Biaxial strain in the (001) plane as a control on the mean nearest-neighbour distance of ScRu (CsCl type)

This section traces a search for the biaxial strain in the (001) plane at which the mean nearest-neighbour distance of ScRu (CsCl type) equals 2.7503 Å, within 0.0010 Å, based on PBEsol calculations performed in VASP 6.6.1. It should be kept in mind that the calculations were restricted to -1, -0.5, 0, +0.5 and +1 %.

We begin at 0 %, where the calculation yields 2.7444 Å. The current value is too low, and the physics offers a clear guide here: stretching a crystal usually moves its atoms apart. Following this, the search turns to +0.5 %, where the value is 2.7498 Å. This meets the target of 2.7503 Å within the tolerance, which concludes the search after two runs.